To find which of 13 crystals of space group Cm reaches an effective electron mass of 0.28 mₑ to within 0.02 mₑ, candidates were calculated in turn using r2SCAN as implemented in the unnamed code. The underlying structures are those obtained from an earlier relaxation with PBEsol.

Values of the minimum direct gap from earlier calculations are available for all candidates and are given in the table.

\begin{tabular}{lr}
\hline
candidate & minimum direct gap (eV) \\
\hline
Al2In4Sb3P3 & 0.53 \\
ZnSiO3 & 1.69 \\
AlGa4SbAs4 & 0.84 \\
ZnSn5O6 & 1.15 \\
GaInO3 & 1.93 \\
ScAl2GaO6 & 4.84 \\
ZnCd3HgTe5 & 0.94 \\
Zn2SeS & 2.26 \\
AlGa2InO6 & 3.00 \\
CdSn5O6 & 1.10 \\
Al2GaInS6 & 1.51 \\
Ge4Sn2Te3Se3 & 0.38 \\
YSc2GaSiO8 & 4.13 \\
\hline
\end{tabular}

In earlier results for crystals of space group Cm, the minimum direct gap and the effective electron mass mostly rise together, and this relation guided which candidate came next.

The first candidate is Al2In4Sb3P3, whose effective electron mass comes out as 0.09 mₑ. The result lies below the target, and the search moves to a larger minimum direct gap. For ZnSiO3 (1.69 eV) the calculation yields 0.34 mₑ. A linear estimate from the two latest results places the target near a minimum direct gap of 1.41 eV. The nearest remaining crystal is Al2GaInS6 (1.51 eV), which yields 0.58 mₑ. For Al2GaInS6, the value went in the opposite direction to that expected, so the minimum direct gap alone does not determine the outcome. Since the value exceeds the target, the next candidate is AlGa4SbAs4, whose minimum direct gap is smaller at 0.84 eV. Its result is 0.06 mₑ. From the last two results, a linear estimate points to a minimum direct gap of about 1.12 eV. Among the crystals not yet calculated, CdSn5O6 lies nearest, at 1.10 eV, and gives 0.29 mₑ. Its result meets the target of 0.28 mₑ within the tolerance, which identifies it as the crystal sought.